Screening of crystals of space group C2/m that contain carbon for a target formation energy

Calculations with r2SCAN in GPAW 26.7.0 are performed on one candidate at a time to find which of 13 crystals of space group C2/m that contain carbon has a formation energy of -1.05 eV/atom, within 0.05 eV/atom. Earlier calculations provide the mean nearest-neighbour distance for each candidate, as summarized below.

```
candidate   mean nearest-neighbour distance (Å)
Mo6C5                                    2.0564
Ta2NbC3                                  2.2205
Hf2TaNb2C5                               2.2516
Hf6CN5                                   2.2495
Ta6C5                                    2.1531
TaNb3C4                                  2.2292
Cr2Mo2C3                                 1.9901
WCS                                      2.0686
Cr2Al2C3                                 1.9645
TaNbC2                                   2.2153
Hf5NbC6                                  2.2897
Ti2Cr2C3                                 1.9882
Ta3Nb2C5                                 2.2236
```

In earlier results for crystals of space group C2/m that contain carbon, crystals with a larger mean nearest-neighbour distance were mostly found to have a lower formation energy, and this was taken into account in choosing the next candidate. Calculation of Ta2NbC3 as the first candidate yields -0.73 eV/atom. This result is too high, so a crystal with a larger mean nearest-neighbour distance is taken next: Hf5NbC6, with a mean nearest-neighbour distance of 2.2897 Å. It gives -1.08 eV/atom. The target of -1.05 eV/atom is reached by Hf5NbC6, which gives -1.08 eV/atom.